Solving for the strain along [0001] under uniaxial stress at which LuYO3 (P3m1) reaches a target volume per atom

The question is at which strain along [0001] under uniaxial stress the volume per atom of LuYO3 (P3m1) reaches 13.270 Å³. A tolerance of 0.008 Å³ is allowed. Calculations with MACE-MPA-0 in MACE answer it. The available settings are 0, +0.8, +1.6 and +2.4 %. No others can be used.

At +1.6 %, the first run yields 13.375 Å³. The value so far is too high. We know that stretching a crystal usually gives it more volume. The next setting is therefore 0 %. It gives 13.269 Å³. This meets the target. The answer is 0 %, with 13.269 Å³. The search took two runs.